Calculations with PET-OMat-S+D3(BJ), run in UPET, are used to find the biaxial strain in the (001) plane at which Ba3ZrTi2O9 (Cmmm) has a volume per atom of 13.1 Å³ to within 0.1 Å³. Calculations are restricted to -2.4, -1.6, -0.8 and 0 %, with no values in between.

Starting at 0 % gives 13.5 Å³. So far the value is too high. It is known that stretching a crystal usually gives it more volume. Accordingly, -1.6 % is tried next and gives 13.3 Å³. The direction is right, the step too small. A run further on, at -2.4 %, yields 13.1 Å³. The result is close enough to the target, and no further runs are needed.